## Reaching a chosen density in La2LuY3O9 (P3m1) by adjusting the strain along [0001] under uniaxial stress

We determine the strain along [0001] under uniaxial stress at which the density of La2LuY3O9 (P3m1) reaches 6.94 g/cm³ within 0.01 g/cm³, using PBEsol calculations in GPAW. Runs are available at -3.6, -2.4, -1.2 and 0 % and at no intermediate values.

A first calculation at -2.4 % returns 6.90 g/cm³.
The value so far is too low. Since stretching a crystal usually lowers its density, the next run uses -3.6 % and gives 6.94 g/cm³.
The result agrees with the target of 6.94 g/cm³ within the tolerance, and the search is complete.